**Finding the pressure that gives H4SeCN2 (Pmc2_1) a chosen band gap**

The aim is to find the pressure at which H4SeCN2 (Pmc2_1) has a band gap of 2.49 eV, within 0.01 eV. The runs use rVV10 in the unnamed code. Calculations are available only at 0, 1, 2 and 3 GPa.

The search starts at 0 GPa. This gives 2.63 eV. A result that is too high at an extreme setting leaves settings on one side only. The search therefore continued with 2 GPa. This run gave 2.49 eV. The result lies within the tolerance. No further runs were needed.